### Setting the minimum direct gap of InTe (single layer) by adjusting the biaxial strain in its plane

The task is to find the biaxial strain in its plane that brings the minimum direct gap of InTe (single layer) to 1.322 eV within 0.030 eV. I use LDA in CP2K 2026.2 for each run. Only the following settings can be computed: -2, -1, 0, +1 and +2 %.

I start at 0 %, which gives 1.720 eV. This is too high, and one run does not tell me which way to go, so I try -2 %. It gives 1.885 eV. The last step went the wrong way, so I try +2 % on the other side. It gives 1.331 eV. I am now within the tolerance of the target and stop after three runs.